Which of 10 crystals of space group P-3m1 has a bulk modulus of 31 GPa, within 7 GPa? The bulk modulus is calculated for one candidate at a time with PET-OMat-S in UPET. For each candidate, the mean nearest-neighbour distance from earlier calculations is as follows.

```
candidate   mean nearest-neighbour distance (Å)
NiPdBi2                                  2.7327
Zr5TaSi2C4                               2.3794
Al6NiCu2                                 2.4579
NbMnAs2                                  2.5330
BaSrIn4Bi4                               3.0623
BaCaLi2As2                               2.8490
Cr4W3MoN8                                2.0897
Co3Ni2Ir                                 2.4991
Mg3P2                                    2.5947
NiAgSb2                                  2.6789
```

Candidates are selected according to a trend among crystals of space group P-3m1: earlier results show that a larger mean nearest-neighbour distance mostly goes with a lower bulk modulus. The first calculation, of Cr4W3MoN8, yields 280 GPa. To lower the result, BaCaLi2As2, with a larger mean nearest-neighbour distance of 2.8490 Å, is calculated next: 40 GPa. Too high, so the search turns to a larger mean nearest-neighbour distance, choosing BaSrIn4Bi4 (3.0623 Å), which gives 29 GPa. This meets the target of 31 GPa within the tolerance, so the crystal is the one looked for.